# CsLuTi2O6 (Amm2): pressure required for a specified lattice parameter a

Calculations with r2SCAN in VASP are used to find the pressure at which CsLuTi2O6 (Amm2) has a lattice parameter a of 7.668 Å, within 0.002 Å. Calculations can be performed at 0, 1.5, 3, 4.5 and 6 GPa only.

The search starts at 0 GPa, where the result is 7.673 Å. It is known that pressure usually shortens the lattice parameters. As the value so far is too high, 3 GPa is the appropriate next setting. It yields 7.659 Å.

The last two runs define a straight line that meets the target at about 1.1 GPa. The nearest possible setting, 1.5 GPa, yields 7.667 Å. The target of 7.668 Å is met within the tolerance after three runs.